The task is to find, among 12 crystals of space group R3m, a crystal whose elastic constant C12 is 101.27 GPa within 4.00 GPa. Each candidate is calculated in turn with PBE, using the unnamed code.

For each candidate the mean nearest-neighbour distance has been calculated before, and the values are listed in the table.

```
candidate,mean nearest-neighbour distance (Å)
Zn4Cd3HgSe8,2.53
AlInO3,1.96
GaIn3As2P2,2.53
SnPbTeS,3.02
B4P3N,1.82
RbLuSO,2.61
TaAu3Se3S,2.47
YSc2InN4,2.31
TiZnSeC,2.08
AlGaSbAs,2.54
ZnInTlO4,2.10
YSc3AlN5,2.24
```

Among crystals of space group R3m, a larger mean nearest-neighbour distance has mostly gone with a lower elastic constant C12 in earlier results, and this guides which candidate to try.

The search opens with AlInO3, which gives 141.36 GPa.

The result is above the target. The next candidate should have a larger mean nearest-neighbour distance, and YSc3AlN5, at 2.24 Å, gives 118.02 GPa.

From a linear estimate, a mean nearest-neighbour distance of about 2.44 Å should hit the target. Of the remaining crystals, TaAu3Se3S is closest at 2.47 Å, and its result is 18.93 GPa.

A straight line through the last two results puts the target at a mean nearest-neighbour distance of about 2.28 Å. Of the candidates left, YSc2InN4 (2.31 Å) comes nearest, and it gives 102.42 GPa.

So this is the crystal we were seeking, and no further candidates need be examined.